Our goal here is a mean nearest-neighbour distance of 1.7144 Å for LaC2 (I4/mmm), within 0.0010 Å. We vary the pressure and calculate each setting with LDA in Quantum ESPRESSO. The settings we can actually compute are 0, 2.5, 5, 7.5 and 10 GPa, and that is the full list.

Our first try is at 0 GPa, and it comes out at 1.7258 Å. Right now we are too high. Here the physics helps: pressure usually brings the atoms closer together. That points us to 2.5 GPa, which gives 1.7200 Å. The linear estimate from the last two runs puts the target at about 4.9 GPa. So we go to 5 GPa, the nearest setting we have, which gives 1.7146 Å. This one lands close enough to 1.7144 Å, inside the tolerance, and the search ends.